Using VASP 6.6.1 at the PBE+D3(BJ) level, I search for the pressure that brings the volume per atom of ReWSe4 (P-6m2) to 19.67 Å³, with a tolerance of 0.05 Å³. Calculations were feasible at 0, 1, 2 and 3 GPa and at no other setting.

I begin at 2 GPa, where I find 18.89 Å³. At this point my result was too low. It is known that pressure lowers the volume per atom, so the next setting I chose was 1 GPa, and it yielded 19.20 Å³. Drawing a straight line through the two most recent results, I place the target at about −0.5 GPa. The calculation at 0 GPa, the closest setting available, yields 19.64 Å³. With 19.64 Å³ at 0 GPa, the target of 19.67 Å³ is reached after three runs.

Below, the runs appear in the order of their execution.

```
pressure (GPa)  volume per atom (Å³)
2                              18.89
1                              19.20
0                              19.64
```